Target: an energy above the bulk of 0.30 J/m², within 0.01 J/m². Candidates: 11 sheets that contain selenium. Each is calculated in turn with HSE06+D3 in VASP. For each candidate, the layer spacing was calculated earlier. The table below collects these values.

```
candidate      form  layer spacing (Å)
BiSe2      2 layers               5.10
Sb2Te2Se   2 layers              10.16
ZrSn3Se8   2 layers               6.38
In2TeSe    2 layers               9.09
Ga2Se5     2 layers               6.39
SbSe2      2 layers               5.32
Al2Se5     4 layers               6.43
AlIn2Se3   2 layers               8.55
Mo2SeS3    2 layers               6.36
AsSe2      2 layers               5.32
HfSe2      4 layers               6.53
```

The choice of candidates relies on earlier results for sheets that contain selenium. There, the energy above the bulk mostly falls as the layer spacing rises. Those with a larger layer spacing mostly have a lower energy above the bulk.

1. Ga2Se5 is calculated first. It gives 0.20 J/m².
2. The last result is too low. A crystal with a smaller layer spacing is next. This is BiSe2, with a layer spacing of 5.10 Å. It gives 0.39 J/m².
3. The value lies above the target. So the next candidate should have a larger layer spacing. ZrSn3Se8 is chosen, at 6.38 Å. Its result is 0.23 J/m².
4. Since the value is too low, SbSe2 follows. Its layer spacing of 5.32 Å is smaller. The calculation gives 0.30 J/m².

The condition is fulfilled by this crystal. No further candidates are examined.